# Phonon-limited resistivity at 300 K among crystals that contain tantalum

The task is to find, among 8 crystals that contain tantalum, one with a phonon-limited resistivity at 300 K of 6.4 μΩ cm, within 0.5 μΩ cm. Candidates are calculated one by one with r2SCAN in the unnamed code. Below are the candidates with their Fermi velocity, taken from earlier calculations.

```
candidate           mean Fermi velocity (×10⁵ m/s)
TaMo (P4/nmm)                                  7.3
TiTaMo2 (Heusler)                              5.0
TaNb3 (Fm-3m)                                  5.4
TaRu3 (Cu3Au type)                             5.1
TaAlCoRh (P4mm)                                4.6
TaWC (R3m)                                     5.4
TaAl2Cu (P4/mmm)                               6.8
TiTaN (P3m1)                                   4.2
```

Earlier results for crystals that contain tantalum show that a higher Fermi velocity mostly goes with a lower phonon-limited resistivity at 300 K. This guides the choice among these candidates.

TaNb3 is calculated first and gives 18.2 μΩ cm.

Too high. Next comes TaMo, whose Fermi velocity is higher at 7.3 ×10⁵ m/s. Its result is 6.1 μΩ cm.

This crystal is the one we were looking for. The search ends after two runs.